The task is to pick out, from 12 crystals of space group P-6m2, a crystal whose volume per atom is 22.299 Å³ within 0.400 Å³. Each candidate is calculated in turn with rVV10, using VASP. The mean atomic mass of each candidate is already known and is listed below.

| candidate | mean atomic mass (u) |
|---|---|
| WMoTe2S2 | 100 |
| W2Te3Se | 138 |
| WMoSe4 | 99 |
| W3MoO8 | 65 |
| NbVMo2S8 | 49 |
| W3MoTe8 | 139 |
| WMoTe4 | 132 |
| WMoS4 | 68 |
| Al2B2P3N | 23 |
| PtMoSe4 | 101 |
| ZrMoTe4 | 116 |
| Ti3WTe8 | 112 |

For crystals of space group P-6m2, earlier results suggest that the mean atomic mass and the volume per atom mostly rise together: a higher mean atomic mass tends to mean a larger volume per atom. I chose the candidates with this in mind. I started with WMoTe4, which gave 26.764 Å³. The result lies above the target. The next candidate was WMoSe4, with a lower mean atomic mass of 99 u, and it gave 21.474 Å³. Drawing a straight line through the last two results, the target should lie near a mean atomic mass of 104 u. The closest remaining candidate is PtMoSe4 (101 u), which gave 22.187 Å³. That matches the target of 22.299 Å³ within the tolerance, so this is the crystal I was looking for. It took three runs to find it.